# Adjusting biaxial strain in the (010) plane to reach a target volume per atom in Si3SnO8 (C2/m)

Target for this search: a volume per atom of 8.707 Å³ for Si3SnO8 (C2/m), within 0.020 Å³, set by choosing the biaxial strain in the (010) plane. The runs are done with PBE in VASP. We can run the calculations at -3, -2, -1 and 0 %, and at no other settings.

A first run at 0 % comes out at 9.069 Å³. Our value at this stage is too high, and stretching a crystal usually gives it more volume. The next setting is therefore -1 %, with a result of 8.941 Å³.

A straight line through the last two runs reaches the target at about -2.8 %. The nearest available setting is -3 %, which gives 8.696 Å³. The search is complete after three runs, since the value meets the tolerance.